**Which pressure brings the mean nearest-neighbour distance of SrGeO3 (cubic perovskite) to a set value?**

We look for the pressure that brings the mean nearest-neighbour distance of SrGeO3 (cubic perovskite) to 2.05 Å, with a tolerance of 0.01 Å. Each run uses PBEsol in CP2K. You can run the calculation only at 0, 5, 10 and 15 GPa.

The search begins at 0 GPa, which gives 2.09 Å. The current value is too high. From physics we know that pressure usually brings the atoms closer together, so 10 GPa is the sensible next choice. It yields 2.05 Å. The value is within the tolerance, and the search ends after two runs.